Which biaxial strain in the (001) plane brings the band gap of HfSiO4 (I4_1/amd) to 7.013 eV? We accept anything within 0.020 eV. To find out, we run HSE06 in VASP. All structures had already been relaxed with r2SCAN. The values here were calculated on those structures. Nothing between the listed points is computed. The available settings are -3, -1.5, 0, +1.5 and +3 %.

At 0 %, the first run gives 7.158 eV. The result is too high. We need a second point to see the trend. At +1.5 % we get 7.023 eV. This is close enough to 7.013 eV. We are done, after two runs.